At what pressure does the effective hole mass of Cs3Sb (Fm-3m) reach 0.555 mₑ, to within 0.004 mₑ? We answer this with calculations using PBE in CP2K. It should be borne in mind that the atomic positions and cell shapes come from a prior relaxation with PBEsol. It should be borne in mind that the computations are limited to 0, 0.5, 1, 1.5 and 2 GPa.

The opening run is made at 2 GPa, and it returns 0.544 mₑ. With the first run made at a limit of the range and its value too low, settings on only one side are left for consideration. 1 GPa is selected next. The result is 0.590 mₑ. Since the target falls between the values found at 1 GPa and 2 GPa, we try 1.5 GPa, which sits between them, and obtain 0.565 mₑ. The target of 0.555 mₑ lies between the results for 1.5 GPa and 2 GPa, which are neighbouring settings, but neither result is within the tolerance. The closer of the two is 1.5 GPa, with 0.565 mₑ. A straight line between the two results reaches the target at about 1.74 GPa.